Which biaxial strain in the (001) plane puts the Fermi velocity of Ti2ZnPd (P4/mmm) at 2.50 ×10⁵ m/s, allowing 0.02 ×10⁵ m/s either way? Runs with AM05 in VASP provide the answer. Runs were possible at a fixed set of values, namely -3, -2, -1 and 0 %.

A first run at 0 % returns 2.70 ×10⁵ m/s. The first result, from an end of the range, was too high. All remaining settings lie on one side of it. The next choice is -2 %. That run returns 2.50 ×10⁵ m/s. This meets the target closely enough, and the search ends.